Which of 13 crystals of three elements has a Debye temperature of 355.9 K, within 20.0 K? We calculate the Debye temperature with SevenNet-0 in SevenNet, one candidate at a time. From earlier calculations, the mean nearest-neighbour distance of each candidate is known:

```
candidate  structure  mean nearest-neighbour distance (Å)
Sc2Os2O7       Fd-3m                                2.038
Ti4TeSe3       P-6m2                                2.622
Mg6CdO7       I4/mmm                                2.103
Sr4P2O        I4/mmm                                2.697
In4N3F3           C2                                2.184
Ti6AlN7         C2/m                                2.079
Sc2CdO4       spinel                                2.149
Al2B3Sb5        Imm2                                2.368
MgSiN2         I-42d                                1.850
TaAl4C4        P-3m1                                2.027
TiSiO4          Fmmm                                1.690
TiWSi2        Pmc2_1                                2.527
MgHf2O5         Cmcm                                2.029
```

We use a trend from earlier results. In crystals of three elements, the Debye temperature is mostly lower when the mean nearest-neighbour distance is larger.

The first candidate is MgSiN2. Its Debye temperature comes out at 796.8 K. This is too high. So the next crystal should have a larger mean nearest-neighbour distance. We take TiWSi2, with mean nearest-neighbour distance 2.527 Å. It gives 346.1 K. The result is within the tolerance of the target. We have found the crystal.